Search for the isotropic strain that brings the band gap of BaAg2GeS4 (I-42m) to 0.35 eV, within 0.01 eV, using PBEsol calculations in the unnamed plane-wave code. Only 0, +0.75, +1.5, +2.25 and +3 % can be run, and nothing else is available.

At 0 % the result is 0.48 eV. An end setting was used first and its value is too high. Only one side is left to search, and +1.5 % comes next, with 0.41 eV. From a linear estimate the target lies at about +2.79 %. The run at +3 %, as near as is available, gives 0.35 eV. This is close enough to 0.35 eV, so the search ends here, after three runs.

The runs, tabulated in the order they were performed:

| strain (%) | band gap (eV) |
|---|---|
| 0 | 0.48 |
| 1.5 | 0.41 |
| 3 | 0.35 |